### Finding the strain along [1-100] under uniaxial stress that gives ZnGeO3 (R-3) a chosen uniaxial stress

For ZnGeO3 (R-3), the uniaxial stress should reach -4.43 GPa, within 0.40 GPa. The task is to find the strain along [1-100] under uniaxial stress at which this happens. Each run is a PET-OMat-S calculation in UPET. Results can be computed for -2, -1, +1 and +2 %, but not for any other setting.

A first run is made at -1 %. It gives -2.36 GPa. So far the result is too high. Since more stretching needs more tensile stress, the next setting should be -2 %. The run with -2 % gives -4.63 GPa. The target of -4.43 GPa is met within the tolerance. The search took two runs. Between the runs, an interpolation puts exactly -4.43 GPa at about -1.91 %.